This section searches 15 nitrogen-doped crystals that contain oxygen for a maximum gap near the Fermi level of 4.08 eV, with a tolerance of 0.10 eV. The maximum gap near the Fermi level is calculated for each candidate in turn, with PBEsol in Quantum ESPRESSO 7.5. For each candidate, the change in volume per atom is already known from earlier calculations:

```
candidate,crystal structure,defect,change in volume (%)
Ba3Sr3P4O16,C2/m,"N-doped, cell of 26 atoms",1.222
TiSi2GeO8,Immm,"N-doped, cell of 36 atoms",0.660
In2Ge2O7,C2/m,"N-doped, cell of 33 atoms",0.423
GeO2,P4_2/mnm,"N-doped, −2% biaxial strain in the (001) plane, cell of 24 atoms",0.516
MgZnCdO3,P3m1,"N-doped, cell of 24 atoms",-0.011
BaCaTi2O6,Amm2,"N-doped, cell of 30 atoms",0.432
Li3ClO,Pm-3m,"N-doped, cell of 40 atoms",1.399
MgZnO2,R-3m,"N-doped, cell of 28 atoms",0.406
LiCrO2,R-3m,"N-doped, cell of 28 atoms",-0.115
ZnO,P4_2/mnm,"N-doped, cell of 32 atoms",-0.188
ZnCdSiO4,I2_12_12_1,"N-doped, cell of 28 atoms",0.821
YClO,P4/nmm,"N-doped, cell of 24 atoms",0.882
LiNbO2,P6_3/mmc,"N-doped, cell of 32 atoms",0.735
La3YO6,P3m1,"N-doped, cell of 30 atoms",0.620
SnSiO4,Cmmm,"N-doped, cell of 24 atoms",0.997
```

The choice is guided by a trend seen in earlier results for nitrogen-doped crystals that contain oxygen: those with a larger change in volume per atom mostly show a larger maximum gap near the Fermi level. The calculation for N-doped MgZnCdO3, the first candidate, gives 0.55 eV. To bring the value up, a crystal with a larger change in volume per atom is chosen: N-doped Ba3Sr3P4O16, at 1.222 %. It gives 4.12 eV. This is the crystal the search was looking for, found after two runs.